Which of 8 films that contain magnesium has a surface energy of 0.71 J/m², within 0.02 J/m²? The surface energy is calculated for one candidate at a time with EAM in LAMMPS 22 Jul 2025. The table lists the mean nearest-neighbour distance of each candidate as obtained in earlier calculations.

| candidate | crystal structure | film | mean nearest-neighbour distance (Å) |
|---|---|---|---|
| MgPb2(11-20) | P-6m2 | 6.9 Å | 3.2409 |
| Mg2Ag5(001) | C2/m | 13.2 Å | 2.8332 |
| Mg5Pb(10-10) | P-62m | 4.8 Å | 3.1859 |
| MgPb(100) | Pmma | 13.3 Å | 3.2506 |
| MgAl(001) | P2/m | 15.1 Å | 2.8681 |
| MgPd2Pt5(100) | I4/mmm | 7.8 Å | 2.6857 |
| MgAl2(010) | Cmmm | 6.3 Å | 2.8269 |
| Mg5Au(10-10) | R32 | 4.6 Å | 2.9616 |

The choice is guided by earlier results for films that contain magnesium, in which the surface energy is mostly lower where the mean nearest-neighbour distance is larger. For MgPb(100), the first candidate, the surface energy comes out as 0.42 J/m². Too low, so the search turns to a smaller mean nearest-neighbour distance, choosing Mg5Pb(10-10) (3.1859 Å), which gives 0.46 J/m². The last two results, joined by a straight line, point to a mean nearest-neighbour distance near 2.7815 Å. Among those left, MgAl2(010) at 2.8269 Å is closest, and it gives 0.72 J/m². The search ends here, as this crystal fulfils the requirement.